Selection from crystals that contain titanium by volume per atom

Using LDA in VASP, we calculate the volume per atom of 12 crystals that contain titanium in sequence until one reaches 14.7 Å³ within 0.3 Å³. The table lists each candidate with its known mean atomic mass.

```
candidate          mean atomic mass (u)
SrTiO3 (I4/mcm)                      37
Ti2Bi2O7 (Fd-3m)                     57
TiO2 (P6/mmm)                        27
TiSi2 (P6/mmm)                       35
Ti3Sn (P6_3/mmc)                     66
TiH2 (fluorite)                      17
Ti2AlC (P6_3/mmc)                    34
TiCd (P4/nmm)                        80
TiPd (P4/mmm)                        77
TiO (P4/mmm)                         32
TiH (P4_2/mmc)                       24
Ti3In (Fm-3m)                        65
```

For crystals that contain titanium, a larger volume per atom has mostly been found together with a higher mean atomic mass, and the selection relies on this.

The first candidate is Ti2Bi2O7, with a volume per atom of 12.1 Å³. The result falls short of the target. We turn to TiPd, whose mean atomic mass is higher at 77 u, and obtain 14.5 Å³. With the target of 14.7 Å³ met, this crystal is the one sought, found after two runs.